To determine the pressure at which YScGaN3 (Imm2) attains a lattice parameter c of 9.48 Å, within 0.01 Å, a series of LAK calculations was carried out in VASP. Only the settings 0, 2.5, 5, 7.5 and 10 GPa can be examined, as the runs are restricted to these values.

The first calculation, at 0 GPa, gives 9.64 Å.

Because pressure usually shortens the lattice parameters, a result that is too high points to the side of the range where 2.5 GPa lies, and the run at that setting gave 9.59 Å.

Drawing a straight line through the last two points suggests a setting of about 8.0 GPa. The calculation at 7.5 GPa, the nearest possible value, gives 9.52 Å.

From the last two runs, a linear estimate puts the target at roughly 10.4 GPa. The closest setting that can be used is 10 GPa, where the value is 9.48 Å.

This is close enough to the target of 9.48 Å, and the search ended after four runs.